At which share of Y replaced by Ga does the lattice parameter b of Y2Sc3N5 (C2/m) come to 4.63 Å, within 0.01 Å? This was determined from PET-MAD-S 1.6 calculations in UPET 0.3.1. It should be kept in mind that calculations are possible at 0, 25, 50, 75 and 100 % and at no other settings.

The initial run was done at 0 % and yields 4.69 Å.

A result that is too high at the edge of the range leaves only one direction open. Accordingly, 25 % was chosen next, giving 4.63 Å. That lies within the tolerance, and no further runs were needed.